It was to be found at which strain along [010] under uniaxial stress the volume per atom of SiO2 (Cc) comes to 14.51 Å³, within 0.04 Å³. For this, calculations were run with r2SCAN in VASP 6.6.1. Runs can only be carried out at the following settings: -3.6, -2.4, -1.2 and 0 %.

A first run was made at 0 % and gave 15.05 Å³. It is known that stretching a crystal usually gives it more volume. With the current value too high, the search was therefore moved to -2.4 %, where 14.61 Å³ was found. The direction was right but the step too short, so the search went on to -3.6 %, which gave 14.39 Å³. Neither -3.6 % nor -2.4 % gives a result within the tolerance, although the target of 14.51 Å³ lies between their results and no available setting lies between them. The closest value, 14.61 Å³, was obtained with -2.4 %. The target would be reached at about -2.9 % on a straight line between the two.